The volume per atom of Pb7Te2S5 (C2/m) is to be brought to 27.85 Å³, within 0.01 Å³. The required strain along [010] under uniaxial stress is found by runs with PBEsol, done in the unnamed code. Only the settings -1.5, -0.75, 0, +0.75 and +1.5 % are available for runs.

The search is started at 0 %. The result is 27.77 Å³. +1.5 % is chosen next. The reason is that the current value is too low and stretching a crystal usually gives it more volume. The run at +1.5 % gives 27.91 Å³. By a linear estimate, about +0.86 % is needed. This is rounded to +0.75 %. There, 27.85 Å³ is obtained. This is within the tolerance, and the search ends.